### Screening crystals of space group C2/c for a target Debye temperature

In this exercise, we search 13 crystals of space group C2/c for one with a Debye temperature of 534.9 K, to within 20.0 K. Each candidate is calculated separately with PET-OMAD-S in UPET 0.3.1.

We start from the volume per atom of each candidate, which earlier calculations provide. The values are collected below.

```
candidate   volume per atom (Å³)
ScTaO4                    10.880
LaTaO4                    13.914
Hf4CN3                    11.581
AuSb4                     26.378
SrCa2                     43.998
Sc3Ga2InN6                10.847
AlInS2                    23.182
K2Bi4S7                   28.310
ScSbS2                    22.936
NbAlO4                     9.426
LuTaO4                    11.801
TaNbC2                    10.989
Al5Cu6                    14.247
```

To choose the next candidate, we use a trend seen in earlier results for crystals of space group C2/c: those with a larger volume per atom mostly have a lower Debye temperature. We start with NbAlO4. Its Debye temperature is 669.0 K. Too high. Next is Al5Cu6, whose volume per atom is larger, at 14.247 Å³. Its result is 329.3 K. A straight line through the last two results puts the target at a volume per atom of about 11.329 Å³. Of the remaining candidates, Hf4CN3 (11.581 Å³) comes nearest, and it gives 504.6 K. Fitting a straight line through the last two results, the target lies near a volume per atom of 11.120 Å³. So we try TaNbC2, with a volume per atom of 10.989 Å³, and obtain 536.0 K. This lies within the tolerance of the target, so we have found our crystal.